In this example we search among 13 crystals of space group P3m1. The goal is a density of 7.223 g/cm³, within 0.300 g/cm³. We run PET-OMat-S calculations in UPET 0.3.1, one candidate after another. Before starting, look at the mean atomic mass. The table gives it for all candidates.

```
candidate    mean atomic mass (u)
GaB3P2N2                    24.01
Ge4SnPb                    102.74
TiSnPb3C3                  103.03
YAlInN3                     45.45
Co3RhRu2                    80.31
Zn4Cd4SeS7                  63.41
B3SbAs2                     50.67
KNaGe7                      63.39
HgGeAsN                     90.54
Si5GeSnC5                   32.65
CoPd3Te2Se2                 98.92
NbWCN                       75.69
Co5Ni3SiGe3                 59.73
```

Earlier work on crystals of space group P3m1 gives us a hint. If the mean atomic mass is higher, the density is mostly higher as well. We follow this hint when choosing.

The search starts at B3SbAs2. There the density is 5.439 g/cm³. The result is below what we want. We turn to Zn4Cd4SeS7, which has a higher mean atomic mass of 63.41 u. Its calculation gives 4.468 g/cm³. The result for Zn4Cd4SeS7 moved away from the target. This goes against the rule of thumb. So the mean atomic mass is not all that counts. We continue the search. Since the result is too low, we look for a higher mean atomic mass. HgGeAsN has 90.54 u. Its result is 7.264 g/cm³. So this crystal matches the target of 7.223 g/cm³. We can stop the search now.